The task is to find the strain along [0001] under uniaxial stress that brings the density of NiPt (WC type) to 15.66 g/cm³ within 0.01 g/cm³. I use MEAM in LAMMPS 22 Jul 2025 for each run. Runs are only possible at 0, +1.2, +2.4 and +3.6 %.

At 0 % I obtain 15.93 g/cm³. The result is too high. I know that stretching a crystal usually lowers its density, so the next setting is +1.2 %. It gives 15.84 g/cm³. A linear estimate from the last two runs puts the target at about +3.6 %. I use the nearest setting, +3.6 %, and obtain 15.65 g/cm³. This satisfies the tolerance, so no further run is needed.

All runs from the steps above are listed below in the order I made them.

```
strain (%),density (g/cm³)
0,15.93
1.2,15.84
3.6,15.65
```